### Finding the strain along [1-100] under uniaxial stress that gives Pb4Sb2Te2S5 (R-3m) a chosen mean nearest-neighbour distance

We want to know the strain along [1-100] under uniaxial stress at which Pb4Sb2Te2S5 (R-3m) has a mean nearest-neighbour distance of 2.9594 Å, to within 0.0009 Å. The runs below were done with vdW-DF-cx in SIESTA. Calculations are available only at the following settings: -2.4, -1.6, -0.8 and 0 %.

The first run, at 0 %, gives 2.9726 Å. The value so far is too high. Since stretching a crystal usually moves its atoms apart, the next run moves to -1.6 %, which gives 2.9593 Å. This is within the tolerance, so the search stops here. Interpolation between the runs places an exact 2.9594 Å at about -1.588 %.